Tuning the surface energy of NiSi2 (fluorite) by thickness of a film with (111) faces

This search determines the thickness of a film with (111) faces that brings the surface energy of NiSi2 (fluorite) to 0.958 J/m², within 0.002 J/m². Calculations use SevenNet-l3i5 and are performed in SevenNet 0.13.0. Runs are available only at the following settings: 6.2, 9.3, 12.4 and 15.5 Å.

Run 1, at 9.3 Å: 0.979 J/m².

The value is too high, and the direction of change is not yet known. A second run at 12.4 Å gives 0.957 J/m².

This is within the tolerance, and the search ends.